Search among crystals that contain yttrium for a target effective hole mass

The search covers 12 crystals that contain yttrium. Effective hole mass is calculated successively with PBEsol in CP2K until a value within 0.09 mₑ of 1.86 mₑ is found. All structures had been relaxed beforehand using PBE. Earlier calculations give the following band gap for each candidate.

```
candidate  structure  band gap (eV)
YTaNbAlO8         P2           3.39
YSc2In2N5        R3m           0.67
YNbO4          P-4m2           1.60
LaYSc2O6         R32           3.87
Y2SO2          P-3m1           2.84
Y2Sc3AlN6         C2           0.42
LuYTa2O8          P2           4.06
LaYTa2O8          P2           3.91
YSc2GaN4         R3m           0.47
Y2ScAlN4       P-42m           0.77
LaYCr2O6          R3           1.50
YSc2AlN4       I-4m2           0.33
```

The choice of the next candidate follows a trend seen in earlier results for crystals that contain yttrium: a larger band gap mostly comes with a larger effective hole mass.

First calculated: YSc2AlN4, with an effective hole mass of 0.32 mₑ. This is too low, so a crystal with a larger band gap is next: YNbO4, with 1.60 eV. It gives 1.40 mₑ. Since the value is below the target, Y2SO2 is chosen for its larger band gap (2.84 eV). Result: 0.98 mₑ. The result for Y2SO2 moved away from the target, contrary to the rule of thumb. Band gap is therefore not the only factor. Since the value is below the target, LaYTa2O8 is chosen for its larger band gap (3.91 eV). Result: 2.22 mₑ. Fitting a straight line to the last two points gives a band gap of about 3.60 eV. YTaNbAlO8, at 3.39 eV, is the nearest match left. It yields 1.85 mₑ. This crystal fits the search, which ends after five runs.